## Searching among crystals of three elements for a given formation energy

With LDA in VASP, the formation energy of 11 crystals of three elements is calculated in turn to find one within 0.0300 eV/atom of -0.4773 eV/atom. Known values of mean nearest-neighbour distance from earlier calculations:

```
candidate          mean nearest-neighbour distance (Å)
GaInN2 (Cm)                                     1.9805
In5Sb4As (R3m)                                  2.7388
Li2AgAu5 (C222)                                 2.7593
Pd4SiGe (P4/mmm)                                2.4433
ZrTiC2 (P-3m1)                                  2.2264
Si2GeSn2 (Imm2)                                 2.4930
Al3AsP2 (I-4m2)                                 2.3765
InNiAg (P3m1)                                   2.6471
NbV2W3 (Cmmm)                                   2.6085
ThOs2Ge2 (I4/mmm)                               2.6064
NbV3O8 (C222)                                   1.9034
```

In earlier results for crystals of three elements, mean nearest-neighbour distance and formation energy mostly rise together, a larger mean nearest-neighbour distance coming with a higher formation energy. The next candidate is chosen accordingly.

1. The search starts with Li2AgAu5: -0.3490 eV/atom.
2. The value is too high, so In5Sb4As is tried next for its smaller mean nearest-neighbour distance of 2.7388 Å. It gives -0.0939 eV/atom.
3. Against the rule of thumb, In5Sb4As moved the result away from the target. The mean nearest-neighbour distance alone does not decide, and the search continues. To bring the result down toward the target, we choose a smaller mean nearest-neighbour distance: ThOs2Ge2 with 2.6064 Å, giving -0.4726 eV/atom.

Being close enough to -0.4773 eV/atom, this crystal ends the search.